**Setting the biaxial strain in the (0001) plane to hit a target maximum atomic spin moment for YNb3Mn3Ge6 (P6mm)**

I looked for the biaxial strain in the (0001) plane at which YNb3Mn3Ge6 (P6mm) has a maximum atomic spin moment of 2.02 μB, within 0.01 μB. The runs used optB86b-vdW in VASP 6.6.1. The structures were relaxed with PBEsol before these calculations. Keep in mind that the settings are limited to -1.6, -0.8, 0, +0.8 and +1.6 %.

I started at 0 %. That gave 2.04 μB. The value was too high. With one point I didn't know the direction, so I tried +1.6 %. That gave 2.08 μB. A straight line through the two latest results hits the target near -0.80 %. The nearest setting is -0.8 %, and there the result was 2.02 μB. So -0.8 % does it, with 2.02 μB. In total I needed three runs.

Here are all the runs, in the order I made them.

```
strain (%)  max. spin moment of an atom (μB)
0                                       2.04
1.6                                     2.08
-0.8                                    2.02
```